To find which of 9 crystals that contain indium has a formation energy of −0.2422 eV/atom within 0.0200 eV/atom, I calculated the candidates one by one using VASP at the r2SCAN level. The table below lists the mean nearest-neighbour distance of each candidate, taken from earlier calculations.

| candidate | structure | mean nearest-neighbour distance (Å) |
|---|---|---|
| Al3In3Sb4As2 | P3m1 | 2.620 |
| In2AsP | F-43m | 2.585 |
| GaIn3Cd2S8 | C2 | 2.397 |
| AlIn2PN2 | Cm | 2.080 |
| AlGa2In3Sb6 | P1 | 2.700 |
| InPbBiTe4 | I-4m2 | 3.014 |
| Y2Sc2AlInSb6 | P2/m | 2.982 |
| AlInO3 | Cm | 1.898 |
| InAu6Bi5 | R32 | 2.864 |

The choice was guided by earlier results for crystals that contain indium, in which a larger mean nearest-neighbour distance mostly came with a higher formation energy. A first calculation for AlInO3 gave −2.4624 eV/atom. The value was too low. InPbBiTe4 has a larger mean nearest-neighbour distance (3.014 Å) and gave −0.2385 eV/atom. With this result inside the tolerance, this crystal is the one sought, found after two runs.